This search fixes the biaxial strain in the (001) plane for which Si7Ge (P-43m) reaches a minimum direct gap of 0.821 eV, give or take 0.010 eV. Calculations: HSE06@PBE, GPAW. We take structures that were relaxed beforehand with PBEsol, not with the method of these calculations. We can run the calculations only at -2.25, -1.5, -0.75 and 0 %.

First run at −2.25 %: 0.744 eV. Since the first run already uses an extreme setting and its value is too low, the search can only move one way. −0.75 % is next and gives 0.890 eV.

From the last two runs a straight line gives roughly −1.46 %. We take −1.5 % as the nearest setting. Result: 0.822 eV. That lies close enough to 0.821 eV, and the search ends after three runs.